Target: a band gap of 0.806 eV for SiGe (Pmm2), within 0.020 eV. The setting varied is biaxial strain in the (001) plane, and each run uses mBJ in VASP. Structures come from an earlier relaxation with PBE. Only the following settings can be calculated: 0, +0.8, +1.6 and +2.4 %.

Starting at 0 % gives 1.214 eV.

An extreme setting was tried first and gave too high a value. The remaining options all lie on one side, so +0.8 % comes next: 1.066 eV.

From the last two runs, a linear estimate places the target at roughly +2.21 %. The run at +2.4 %, the nearest setting, yields 0.810 eV.

That is close enough to 0.806 eV, and the search finishes here.